Calculations with PET-OMat-S in UPET are used to determine the strain along [001] under uniaxial stress at which Ga3AlAs4 (Cm) has a density of 4.613 g/cm³, to within 0.005 g/cm³. Calculations are available only at the following settings: 0, +1.5, +3 and +4.5 %.

The first run, at 0 %, gives 4.685 g/cm³. The current value is too high, and the physics offers a clear guide here: stretching a crystal usually lowers its density. Following this, the search turns to +1.5 %, where the value is 4.650 g/cm³. The last two runs, joined by a straight line, point to roughly +3.1 %. At +3 %, the closest setting available, the value is 4.616 g/cm³. The value falls within the tolerance, and the search stops here, having used three runs.